**Elastic constant C11 across crystals of the Cu3Au type that contain gold: search for a target value**

Goal: an elastic constant C11 of 249.7 GPa (tolerance 5.0 GPa) among 8 crystals of the Cu3Au type that contain gold. Method: MACE-MPA-0 in MACE 0.3.16, one candidate per run.

The formation energy of each candidate is known from earlier calculations and is listed below.

| candidate | formation energy (eV/atom) |
|---|---|
| Ni3Au | 0.1008 |
| AuSn3 | 0.0272 |
| Fe3Au | 0.1404 |
| Au3Pd | −0.0759 |
| Zn3Au | −0.1248 |
| AuRh3 | 0.1814 |
| Ti3Au | −0.2330 |
| Co3Au | 0.1906 |

To choose among the candidates, I rely on earlier results for crystals of the Cu3Au type that contain gold, which show that those with a higher formation energy mostly have a higher elastic constant C11.

I started with Ti3Au and obtained 142.8 GPa.

To bring the value up, I picked AuSn3, with a higher formation energy (0.0272 eV/atom), and got 66.2 GPa.

Against the rule of thumb, AuSn3 moved away from the target. Since the formation energy does not decide everything, I carried on. To bring the value up, I picked Co3Au, with a higher formation energy (0.1906 eV/atom), and got 251.9 GPa.

This is the crystal the search was meant to find, and no further candidates need checking.